# Formation energy across crystals that contain tungsten: search for a target value

Candidates come from a set of 12 crystals that contain tungsten, and r2SCAN calculations in VASP give the formation energy of each in turn until one reaches -0.4435 eV/atom, within 0.1000 eV/atom.

The table below collects the mean nearest-neighbour distance of the candidates from earlier calculations.

| candidate | mean nearest-neighbour distance (Å) |
|---|---|
| Nb2PtIrW4 (Pm) | 2.581 |
| VWSiC (Pmm2) | 2.229 |
| CrWO6 (Imma) | 1.736 |
| W3As4 (I4/mmm) | 2.619 |
| Ti2NbWO8 (Immm) | 1.975 |
| TiNbAl12W2 (Pmmm) | 2.684 |
| BaWO4 (I4_1/amd) | 1.941 |
| WP (Pnma) | 2.461 |
| W2Mo2BP (P2_1) | 2.281 |
| ZrW3Si8 (Amm2) | 2.516 |
| NbW4 (I4/mmm) | 2.751 |
| NbW2C3 (P3m1) | 2.011 |

Earlier results for crystals that contain tungsten show that those with a larger mean nearest-neighbour distance mostly have a higher formation energy. This guides the choice of the next candidate.

A calculation on TiNbAl12W2 opens the search and returns -0.3267 eV/atom. Since the value is too high, the next choice is W3As4, with a smaller mean nearest-neighbour distance of 2.619 Å. The calculation returns 0.2213 eV/atom. With W3As4, the result moves the wrong way despite the rule of thumb. Other factors besides the mean nearest-neighbour distance matter, and the search goes on. To bring the result down toward the target, we choose a smaller mean nearest-neighbour distance: WP with 2.461 Å, giving -0.3811 eV/atom. This meets the target of -0.4435 eV/atom, and the search stops after three runs.